Which of 11 crystals that contain indium has a minimum direct gap of 1.530 eV, within 0.090 eV? We calculate the minimum direct gap one candidate at a time with PW91 in GPAW. Structural relaxation was done beforehand, with PBE. For each candidate, the mean atomic mass is known in advance:

```
candidate	mean atomic mass (u)
In2Si2O7 (C2/m)	36.2
AlGa2InO6 (Cm)	37.7
YGa4InN6 (Cm)	47.2
InCuO2 (Pna2_1)	52.6
YAl2InN4 (Pmm2)	39.2
Sc5AlIn2N8 (P3m1)	37.1
Sc2GaInO6 (P-3m1)	37.0
Sc3InO6 (Cm)	34.6
GaInO3 (C2/m)	46.5
AlInCu2O4 (P-3m1)	41.6
AlInB2N4 (P3m1)	27.4
```

Among crystals that contain indium, a higher mean atomic mass has mostly gone with a smaller minimum direct gap in earlier results, and this guides which candidate we try. For InCuO2, the first crystal calculated, the minimum direct gap is 0.522 eV. Because the result is too low, GaInO3 is calculated next. Its mean atomic mass of 46.5 u is lower, and it yields 1.490 eV. The result is close enough to 1.530 eV, so we have found the crystal we were after.